Which of 9 crystals that contain tantalum has a density of 7.39 g/cm³, within 0.20 g/cm³? Candidates are calculated one by one with PET-OMat-S in UPET 0.3.1. The mean atomic mass is already known for every candidate:

```
candidate          mean atomic mass (u)
Ta2NbCr3C6 (Pmmm)                 56.91
Ta3Nb2VAs3P3 (C2)                 91.44
TaNbN2 (Amm2)                     75.47
HfTaAlN3 (P3m1)                   71.41
TaNbV2O8 (Immm)                   41.98
TaVN2 (P4/mmm)                    64.98
Ta3NbP4 (Pmm2)                    94.96
TaNb2C3 (Amm2)                    67.13
ZrHfTaNbO8 (Cmm2)                 55.96
```

The choice rests on earlier results for crystals that contain tantalum. There, the density is mostly higher where the mean atomic mass is higher. Starting with TaVN2 gives 10.81 g/cm³. Too high. A crystal with a lower mean atomic mass comes next: TaNbV2O8, at 41.98 u. It gives 6.02 g/cm³. To bring the value up, the next candidate has a higher mean atomic mass: ZrHfTaNbO8 (55.96 u). It returns 7.36 g/cm³. The search ends here, after three runs. This crystal is the one sought.